At which thickness of a film with (110) faces does LaSe (rock salt) reach a mean nearest-neighbour distance of 2.974 Å, to within 0.004 Å? This is settled by PBEsol calculations run in the unnamed code. Runs can be done at 4.3, 8.5, 12.8 and 17 Å only.

Starting point 8.5 Å yields 2.951 Å. That is too low, and one run does not show which way to move, so a second run goes at 17 Å. It gives 2.973 Å. Close enough to 2.974 Å. Done after two runs.